We look for the pressure that gives Cu7Rh (P-6m2) a lattice parameter a of 4.025 Å, within 0.004 Å. Each run is an r2SCAN calculation in VASP. You can run the calculation at 0, 2.5, 5, 7.5 and 10 GPa, but at no other setting.

We start at 0 GPa. The result is 4.067 Å.

So far the result is too high. We use a known fact here: pressure usually shortens the lattice parameters. This points to 5 GPa, which gives 4.025 Å. This is within the tolerance, so the search ends.